At which strain along [001] under uniaxial stress does the minimum direct gap of AlInP2 (P-4m2) come to 1.591 eV, within 0.006 eV? This is determined with PBEsol in VASP 6.6.1. Runs exist for 0, +1, +2 and +3 % and for no other setting.

Starting at 0 %, the result is 1.656 eV. The value from the first run, made at an extreme setting, exceeds the target. The search therefore moves to the settings on one side, starting with +2 %, which gives 1.588 eV. The target of 1.591 eV is thus met within tolerance, after two runs.